At which share of Se replaced by S does the band gap of TaCu3Se4 (P-43m) reach 1.933 eV, within 0.020 eV? We answer this with r2SCAN+rVV10 calculations in VASP 6.6.1. The geometries used here come from a prior r2SCAN relaxation. Calculations can be done at 0, 25, 50, 75 and 100 % only.

A first calculation at 100 % yields 2.085 eV. The first run was at an end of the available range, and the result came out too high. This leaves settings on one side only. The next choice is 50 %, which gives 1.866 eV. From a straight line through the last two points, the target lies at about 65 %. The run at 75 % gives 1.978 eV. No available setting meets the target. The results for the neighbouring settings 50 % and 75 % bracket 1.933 eV, but both lie outside the tolerance. 75 % comes closest, at 1.978 eV. Between the two, a straight line gives about 65 %.